At what pressure does the minimum direct gap of KTaO3 (cubic perovskite) reach 3.991 eV, within 0.004 eV? We answer this with G0W0@PBE calculations in VASP 6.6.1. Before these calculations, the structures had been relaxed with PBEsol. Only a fixed set of settings can be run: 0, 2, 4 and 6 GPa.

We start at 0 GPa. The result is 3.960 eV. Since the first setting was at the end of the list and gave a value that is too low, the remaining settings all lie on one side. We take 4 GPa. The result is 4.020 eV.

Draw a straight line through the last two results. It hits the target near 2.1 GPa. We run at 2 GPa, the closest setting we have, and get 3.992 eV. The search ends here, after three runs, since this result meets the target within the tolerance.